This page records a search for the biaxial strain in the (001) plane that gives TiMoC (I-4m2) a mean nearest-neighbour distance of 2.0421 Å, within 0.0008 Å. All runs were made with PET-OMat-S in UPET 0.3.1. Only the settings -1, -0.5, 0, +0.5 and +1 % can be used for the runs.

The search is started at 0 %, where 2.0496 Å results. The result is too high, and the direction cannot be told from a single run. At -0.5 %, 2.0537 Å is then found.

From a straight line through the last two results, the target is expected near +0.91 %. The run is made at +1 % and gives 2.0419 Å. With this, the target of 2.0421 Å is met within the tolerance, and the search is ended.